## The formation energy across crystals that contain germanium and the search for a target value

The task is to find, among 10 crystals that contain germanium, a crystal whose formation energy is −0.4677 eV/atom, within 0.0500 eV/atom. Each candidate is calculated in turn with rVV10 as implemented in the unnamed code. Values of the mean nearest-neighbour distance are already available for all candidates from earlier calculations and are summarized in the following table.

| candidate | mean nearest-neighbour distance (Å) |
|---|---|
| Ga3GeBiTe7 (P3m1) | 2.920 |
| GePb3Se4 (R-3m) | 2.733 |
| GeSb2Te2Se2 (R3m) | 2.934 |
| Ga3Ge2 (R-3m) | 3.040 |
| Ge4TeSe3 (R-3m) | 2.636 |
| Ge7SnTe4 (Cm) | 2.604 |
| GeBi3SbTe7 (P3m1) | 3.106 |
| GeSn3O4 (P4mm) | 2.215 |
| Ge7SnO8 (Cm) | 1.965 |
| HfTi2GeS8 (Pmm2) | 2.398 |

Earlier results for crystals that contain germanium show a tendency for the formation energy to be higher when the mean nearest-neighbour distance is larger. This is used to guide the selection.

Starting with Ge7SnO8, we obtain a formation energy of −1.2994 eV/atom.

Since the result is too low, the next candidate should have a larger mean nearest-neighbour distance. We choose Ge7SnTe4, with 2.604 Å, and obtain 0.0152 eV/atom.

A straight line through the last two results puts the target at a mean nearest-neighbour distance of about 2.369 Å. Of the crystals left, HfTi2GeS8 comes nearest, with 2.398 Å, and gives −1.1095 eV/atom.

The search ends here without a match for the target of −0.4677 eV/atom. The results obtained so far, read alongside the guiding rule, indicate that the wanted crystal should have a mean nearest-neighbour distance between 2.398 Å and 2.604 Å. No candidate that remains untried has a mean nearest-neighbour distance in this interval. Of the crystals computed, Ge7SnTe4 came closest, with a value of 0.0152 eV/atom.